12 crystals of space group R3 that contain oxygen are candidates. Goal: density 5.5 g/cm³ within 0.2 g/cm³. The density of each is computed in turn with SevenNet-l3i5 in SevenNet 0.13.0. Candidates, with mean atomic mass as already known:

| candidate | mean atomic mass (u) |
|---|---|
| Zr3HfZn4O12 | 45.28 |
| LiTa2CuO6 | 52.84 |
| LiTa2AgO6 | 57.27 |
| Li2NbBiO6 | 41.18 |
| FeRuBi2O6 | 67.09 |
| Li2SbAsO6 | 30.66 |
| LuGa2InO6 | 52.52 |
| LiTa2AuO6 | 66.18 |
| MgZnGe2O6 | 33.09 |
| CaSc2SnO6 | 34.47 |
| Li2NbPO6 | 23.38 |
| Al3GaO6 | 24.67 |

Guide for the choice: in earlier results on crystals of space group R3 that contain oxygen, those with a higher mean atomic mass mostly had a higher density.

The search begins with Zr3HfZn4O12, which gives 6.2 g/cm³. A candidate with a lower mean atomic mass should bring the value down. The next one is Li2NbBiO6, whose mean atomic mass is 41.18 u, and it gives 5.5 g/cm³. This crystal satisfies the search for 5.5 g/cm³. Total: two runs.